At which biaxial strain in the (001) plane does the volume per atom of SiO2 (rutile) reach 7.572 Å³, within 0.020 Å³? We answer this with r2SCAN calculations in the unnamed plane-wave code. We pick the answer from -2, -1, 0, +1 and +2 %, because those are the only settings we can run.

We start at 0 % and get 7.788 Å³.

The current value is too high. Physics tells us that stretching a crystal usually gives it more volume. On that basis we pick −2 % next and get 7.561 Å³. That is close enough to the target of 7.572 Å³, and the search ends.